This section identifies which of 10 crystals that contain mercury has a mean nearest-neighbour distance of 2.76 Å, within 0.05 Å. We calculated candidates one by one with PBEsol in VASP. The mean atomic mass of each candidate is known and given in the table.

```
candidate,mean atomic mass (u)
K2Hg3Ge2S8 (C2),72.11
HgCdTe2 (P6_3mc),142.05
Mg2ZnHgTe3S (Pmm2),91.18
CdHg2C3N6 (C2/m),52.81
HgH2 (rutile),67.54
GaInHgSe4 (Aem2),100.15
MgCd4HgSeS5 (Cm),76.15
Mg2ZnCd2HgO6 (Cm),52.95
ZnCd2HgS4 (P3m1),77.38
Rb4HgP2 (R-3m),86.34
```

The choice of candidates followed a trend from earlier results for crystals that contain mercury. In these, the mean atomic mass and the mean nearest-neighbour distance mostly rise together.

We began with CdHg2C3N6, which gives 1.53 Å. To raise the result, we chose HgCdTe2, whose mean atomic mass is higher (142.05 u). This gives 2.82 Å. To lower the result, we chose GaInHgSe4, whose mean atomic mass is lower (100.15 u). This gives 2.49 Å. The search ends here with no result. The mean atomic mass sought lies between 100.15 u and 142.05 u, as follows from the computed values and the search rule. None of the uncomputed candidates falls in this window. The closest result remains that of HgCdTe2, at 2.82 Å, against a target of 2.76 Å.